## TiSi2O6 (C2): finding the pressure that gives the wanted density

For TiSi2O6 (C2), which pressure gives a density of 2.71 g/cm³? A result within 0.03 g/cm³ counts. We find out with PBE in CP2K. Only a fixed set of settings can be run: 0, 2.5, 5, 7.5 and 10 GPa.

Our first setting is 0 GPa. It gives 2.47 g/cm³. The last value was too low. Since pressure raises the density, the right move is toward 5 GPa. The result there is 2.89 g/cm³.

A straight line through the last two points meets the target at roughly 2.9 GPa. So we try 2.5 GPa next. The result is 2.72 g/cm³. The search ends here, after three runs, since this result meets the target within the tolerance.